At what biaxial strain in the (0001) plane does the effective hole mass of GaInS2 (P-6m2) reach 0.275 mₑ, within 0.005 mₑ? Calculations with PBE+D3(BJ) in GPAW 26.7.0 answer this. The choice of setting is limited to -1, 0, +1 and +2 %.

Start at 0 %. This gives 0.350 mₑ. The value is too high. One run cannot tell the direction. We try +2 % next and get 0.278 mₑ. That is within the tolerance, so no further run is needed. Total: two runs.